**A search over the strain along [110] under uniaxial stress for a target uniaxial stress in GaPd5As (P4/mmm)**

The question here is at which strain along [110] under uniaxial stress the uniaxial stress of GaPd5As (P4/mmm) reaches -0.6 GPa, within 0.1 GPa. Calculations with SevenNet-l3i5 in SevenNet answer it. Since the calculations can only be done at -1, -0.5, +0.5 and +1 %, the question really comes down to which of these settings gets closest.

A first run at +0.5 % gives 0.5 GPa. The current result is too high, and more stretching needs more tensile stress. Putting those two together, the next setting to try was -1 %. It gave -1.3 GPa. A straight line through the last two runs reaches the target at about -0.42 %. The nearest setting available is -0.5 %, which gives -0.6 GPa. Since this is within the tolerance, the search is finished, with three runs in total.